Setting the lattice parameter a of AlB2N3 (C2/m) by adjusting the pressure

At which pressure does the lattice parameter a of AlB2N3 (C2/m) reach 13.7373 Å, within 0.0200 Å? Calculations with r2SCAN+rVV10 in VASP answer this. We are restricted to runs at 0, 0.5, 1 and 1.5 GPa.

The first run, at 1.5 GPa, gives 13.3112 Å. The value so far is too low. Since pressure usually shortens the lattice parameters, the next setting to try is 0.5 GPa, which gives 13.5699 Å. From a straight line through the two latest points, the target should be near -0.15 GPa. At 0 GPa, the nearest possible setting, we get 13.7254 Å. Since this value lies within the tolerance, no further run is needed.